This brief looks among 15 crystals that contain magnesium for one with an effective hole mass of 0.44 mₑ, with a tolerance of 0.05 mₑ. Runs use PBE+D3(BJ) in CP2K 2026.2, one candidate at a time. The table below lists the band gap of every candidate, taken from earlier calculations.

```
candidate	structure	band gap (eV)
CaMg2Bi2	P-3m1	0.60
CaMg2Cl6	C2/m	5.09
Mg2SnS3	Immm	0.80
MgAg2GeS4	I-4	1.16
MgCdSn2O6	R3	1.47
MgHgS2	P-4m2	1.09
Mg3SbAs	C2/m	0.36
Mg5TeSe2S2	I-4m2	1.83
BaSrMgTeO6	F-43m	1.59
MgZn2CdO4	Cm	0.72
Mg2GeSnO4	Pm	1.39
MgZn4O5	R3m	0.94
Lu4MgHgS8	F-43m	0.82
MgZn5Te3Se3	P3m1	0.66
Mg2SnSe3	Immm	0.45
```

Guide for the choice: in earlier results for crystals that contain magnesium, crystals with a larger band gap have mostly had a larger effective hole mass.

1. First, CaMg2Cl6: 1.30 mₑ.
2. The result is above the target. Next is Mg5TeSe2S2, whose band gap is smaller at 1.83 eV. It gives 0.64 mₑ.
3. Fitting a straight line to the last two results gives a band gap of about 0.84 eV. The nearest candidate left is Lu4MgHgS8, at 0.82 eV, which gives 0.42 mₑ.

This is the crystal I was looking for, so the search ends here.